Target: surface energy of 0.423 J/m², tolerance 0.070 J/m². Candidates: 15 films with (110) faces that contain indium. Method: r2SCAN. Program: VASP 6.6.1. Calculations are made one candidate at a time. For each candidate, the mean nearest-neighbour distance from earlier calculations is as follows.

```
candidate        crystal structure    film  mean nearest-neighbour distance (Å)
AgInTe2(110)                 I-42d   6.8 Å                                 2.75
LiIn(110)                CsCl type  14.2 Å                                 2.97
InAgSe2(110)                 I-42d   4.3 Å                                 2.54
LiInO2(110)               I4_1/amd   6.1 Å                                 1.94
InNi(110)                CsCl type   8.8 Å                                 2.64
In2Ge(110)            antifluorite   9.5 Å                                 2.91
MgGaIn2(110)                 I-4m2   4.4 Å                                 3.00
Cr2In(110)                  I4/mmm   8.5 Å                                 2.33
V2In(110)                   I4/mmm   8.9 Å                                 2.50
InAs(110)              zinc blende  10.7 Å                                 2.63
Cs2NaInCl6(110)              Fm-3m  14.8 Å                                 2.76
In4Au(110)                    Ccce  11.3 Å                                 2.80
InN(110)               zinc blende   5.4 Å                                 2.09
Al2InN3(110)                Cmc2_1   4.9 Å                                 1.87
Li2InNi(110)                 F-43m  10.8 Å                                 2.58
```

Earlier results for films with (110) faces that contain indium show that those with a larger mean nearest-neighbour distance mostly have a lower surface energy. This guides the choice of candidates.

1. Candidate 1: In4Au(110). Calculated surface energy: 0.531 J/m².
2. Above target. Selecting a larger mean nearest-neighbour distance: In2Ge(110), mean nearest-neighbour distance 2.91 Å, result 0.401 J/m².

This is the crystal that was looked for. No further candidates are examined.